This search goes through 10 crystals that contain gallium looking for a volume per atom of 11.780 Å³ within 0.200 Å³. The volume per atom of each candidate comes from a separate PBEsol calculation in VASP.

For every candidate the mean atomic mass is known in advance, as shown here.

| candidate | mean atomic mass (u) |
|---|---|
| GaW3C (Pm-3m) | 127 |
| Sc2GaAsN4 (Pm) | 36 |
| Al2GaAsN4 (P-42m) | 32 |
| Ga2InN3 (P6_3mc) | 49 |
| ZrGa3 (Cu3Au type) | 75 |
| AlGaHg2O4 (P-3m1) | 70 |
| AlGa4InN6 (P3) | 42 |
| Al2GaIn4P7 (R3m) | 57 |
| YGaInN3 (C2/m) | 53 |
| GaCd2AuO4 (Aem2) | 69 |

The search draws on a trend seen in earlier results for crystals that contain gallium: a higher mean atomic mass mostly comes with a larger volume per atom.

Our first calculation is for Al2GaIn4P7, with a result of 23.147 Å³. The result is above the target. Next is Al2GaAsN4, whose mean atomic mass is lower at 32 u, and it comes out at 11.825 Å³. So Al2GaAsN4 is the crystal we were looking for, with a value of 11.825 Å³, found in two runs.